The goal is a volume per atom of 35.64 Å³ for SrTe (rock salt), within 0.10 Å³, by adjusting the biaxial strain in the (001) plane. The runs below were done with WC in Quantum ESPRESSO. Runs can be set up at -0.8, 0, +0.8 and +1.6 %, but not at any setting other than these.

The first calculation is at -0.8 % and yields 35.36 Å³. The value so far is too low. Since stretching a crystal usually gives it more volume, the next setting to try is +0.8 %, which gives 36.37 Å³.

Drawing a straight line through the last two points puts the target near -0.36 %. I used 0 %, the closest available setting, and got 35.86 Å³. Between the neighbouring settings -0.8 % and 0 % the result passes through 35.64 Å³, but neither run lands within tolerance, so no setting qualifies. The nearest is 0 %, giving 35.86 Å³. A linear estimate between the two places the target near -0.35 %.